The aim was to find which of 9 crystals of four elements had a Debye temperature of 501 K, within 10 K. The Debye temperature was calculated for one candidate at a time with PW91 in SIESTA 5.4.2. The candidates and their known mean atomic masses are listed below.

```json
[
  {"candidate": "LiZnAlF6", "structure": "P312", "mean atomic mass (u)": 24},
  {"candidate": "Cd3TeSeS", "structure": "P3m1", "mean atomic mass (u)": 96},
  {"candidate": "Ba3In2Cl2O5", "structure": "I4/mmm", "mean atomic mass (u)": 66},
  {"candidate": "Mg3TeSeS", "structure": "P3m1", "mean atomic mass (u)": 52},
  {"candidate": "Sr2NbSnO6", "structure": "P4/mmm", "mean atomic mass (u)": 48},
  {"candidate": "CsRbZrF6", "structure": "P3m1", "mean atomic mass (u)": 47},
  {"candidate": "YAlIn2N4", "structure": "Cmmm", "mean atomic mass (u)": 50},
  {"candidate": "BaCaTi2O6", "structure": "P4mm", "mean atomic mass (u)": 37},
  {"candidate": "AlIn3BiAs3", "structure": "Amm2", "mean atomic mass (u)": 101}
]
```

The choice of candidates followed a trend seen in earlier results for crystals of four elements: where the mean atomic mass was higher, the Debye temperature was mostly lower. The first calculation, for Mg3TeSeS, returned 249 K. The result lay below the target. The next candidate, LiZnAlF6, had a lower mean atomic mass (24 u) and gave 503 K. This crystal met the target, so the search stopped here.